**Share of Te replaced by S needed for a given lattice parameter a in HgTe (zinc blende)**

The aim is to find the share of Te replaced by S at which HgTe (zinc blende) has a lattice parameter a of 5.911 Å, within 0.030 Å. Method: r2SCAN in the unnamed plane-wave code. The search is limited to 0, 25, 50, 75 and 100 %, as runs at other settings are not possible.

The first run, at 25 %, gives 6.415 Å. The value is above the target. With one run the direction is unknown, so a second run follows at 50 %. It gives 6.255 Å.

The step helped but not enough. Going further, to 75 %, gives 6.093 Å. The last step moved toward the target but fell short. A run further on, at 100 %, gives 5.929 Å. That result is close enough to 5.911 Å. The search stops after four runs.